To find the pressure that gives ScN (rock salt) a density of 4.30 g/cm³ (within 0.01 g/cm³), I ran a series of r2SCAN calculations in GPAW 26.7.0. Of all the settings one might want, only 0, 1.5, 3 and 6 GPa can actually be computed.

At 3 GPa the result is 4.36 g/cm³.

So far the result is too high, and because pressure raises the density, the search moves to 0 GPa. That run gives 4.30 g/cm³. This result is close enough to 4.30 g/cm³, and the search ends after two runs.